Which of these 16 crystals that contain mercury comes to a longitudinal speed of sound of 2.88 km/s, within 0.04 km/s? Each is calculated in turn with Stillinger-Weber using LAMMPS. Known from earlier work, the volume per atom of each candidate is shown below.

```
candidate           volume per atom (Å³)
ZnHg2Se3 (I-4m2)                    26.2
Zn2Hg3Te5 (Imm2)                    31.4
Hg4TeSeS2 (P1)                      27.8
Zn3Hg2Te5 (I-4m2)                   30.4
Zn3HgTe3S (Pmm2)                    27.3
ZnCd2HgS4 (Cm)                      23.6
ZnHgTeSe (P3m1)                     27.7
ZnCd3HgSe5 (Cc)                     26.7
Zn3HgTeSe3 (Cm)                     25.4
Zn2CdHg2Te5 (Cm)                    31.5
ZnCd2HgSe4 (Pm)                     26.5
ZnCd2Hg3Te6 (P1)                    32.8
Cd5Hg3Te6SeS (P1)                   31.8
CdHg5Te6 (P31m)                     33.7
CdHg2Se3 (Cmc2_1)                   28.0
Cd5HgTe4Se2 (P3m1)                  31.8
```

Among crystals that contain mercury, a larger volume per atom has mostly gone with a lower longitudinal speed of sound in earlier results, and the search uses this.

We begin with Cd5HgTe4Se2. Its longitudinal speed of sound comes out as 3.45 km/s. To lower the result, we choose CdHg5Te6, whose volume per atom of 33.7 Å³ is larger. The calculation gives 2.85 km/s. This result lies within the tolerance, which identifies the crystal being searched for.